Target: a density of 2.323 g/cm³ ± 0.006 g/cm³ for BN (P6_3/mmc). Setting varied: strain along [1-100] under uniaxial stress. Method: optB88-vdW, run in VASP. The accessible settings are limited to -3, -1.5, 0, +1.5 and +3 %.

The first run, at 0 %, gives 2.291 g/cm³. -3 % is chosen next, because the value is too low and stretching a crystal usually lowers its density. It gives 2.349 g/cm³.

Drawing a straight line through the last two results puts the target near -1.7 %. The run at -1.5 %, the nearest setting, gives 2.320 g/cm³. The target 2.323 g/cm³ is met within the tolerance, and the search ends.